## Search among crystals of space group R3m that contain tellurium for a target band gap

From a set of 9 crystals of space group R3m that contain tellurium, a crystal with a band gap of 2.99 eV, allowing a deviation of 0.07 eV, is to be found. Each candidate is calculated individually in VASP 6.6.1 at the PBEsol0 level. Prior to these calculations, all structures were relaxed with PBEsol. The candidates are listed below together with their mean atomic mass, which is known beforehand.

| candidate | mean atomic mass (u) |
|---|---|
| Mg5Te4S | 66 |
| Cd3HgTe3Se | 125 |
| Mg3HgTe3Se | 92 |
| ZnBe3Te4 | 75 |
| Hg5Te4S | 155 |
| Zn5Te4S | 87 |
| HgPb3Te3Se | 160 |
| Zn3HgTe3Se | 107 |
| Cd5Te4S | 110 |

Earlier results for crystals of space group R3m that contain tellurium show that those with a higher mean atomic mass mostly have a smaller band gap. This is used to guide the choice of candidates. The search starts with Mg5Te4S, which gives 3.28 eV. A higher mean atomic mass is sought in the next candidate because the last result lies above the target. This leads to Zn5Te4S, with 87 u, which gives 2.07 eV. From the last two results, a linear estimate points to a mean atomic mass of roughly 71 u. Among those left, ZnBe3Te4 is closest with 75 u. It returns 2.99 eV. This is within the tolerance around the target of 2.99 eV, so this crystal is the one sought. The search is ended after three runs.